Search among films with (100) faces that contain oxygen for a specified ionisation energy

Among 9 films with (100) faces that contain oxygen, the one with an ionisation energy of 8.522 eV, within 0.080 eV, was sought. The ionisation energy was calculated for one candidate at a time at the vdW-DF-C09 level with SIESTA. The atomic positions and cell parameters had been optimized with PBEsol before these calculations were performed. For each candidate, the band gap obtained in earlier calculations is summarized in the table below.

\begin{tabular}{lrrr}
\hline
candidate & crystal structure & film & band gap (eV) \\
\hline
Ba2SnPbO6(100) & – & 9 Å, O at the surface & 0.3 \\
Mg2Si2SO5(100) & – & 12 Å, S at the surface & 2.5 \\
SiGeO4(100) & P-42\_1m & 6.5 Å & 2.9 \\
Mg2Si2SeO5(100) & – & 12 Å, Se at the surface & 0.8 \\
In2O3(100) & Pbcn & 8.0 Å & 1.2 \\
VSnO4(100) & Cmmm & 6.5 Å & 0.4 \\
YNbO4(100) & P2\_1 & 15.3 Å & 2.5 \\
SrHfO3(100) & I4/mcm & 8.6 Å & 3.8 \\
MgSiO3(100) & – & 12 Å, O at the surface & 4.5 \\
\hline
\end{tabular}

Candidates were selected with the help of earlier results for films with (100) faces that contain oxygen, which show that a larger band gap mostly coincides with a higher ionisation energy.

1. Initially, VSnO4(100) was calculated, and its ionisation energy was found to be 6.549 eV.
2. The value being below the target, the next candidate was SiGeO4(100), which has a larger band gap (2.9 eV). It gave 8.491 eV.

Since this result lies within the tolerance, the search was concluded with this crystal.